The aim is to determine at which pressure the volume per atom of Cu3Ag3SnSb (Pmm2) reaches 15.4 Å³, within 0.1 Å³. This is addressed with calculations at the PBEsol level in VASP. Calculations are available only at 0, 4, 8 and 16 GPa.

The first run, at 4 GPa, gives 15.8 Å³. The value obtained so far is too high. Since pressure lowers the volume per atom, the next setting is 16 GPa, which gives 14.7 Å³. A linear estimate from the last two runs places the target at about 8.4 GPa. The run is made at 8 GPa, the nearest available setting, and gives 15.4 Å³. This satisfies the tolerance. The search therefore ends, having required three runs in total.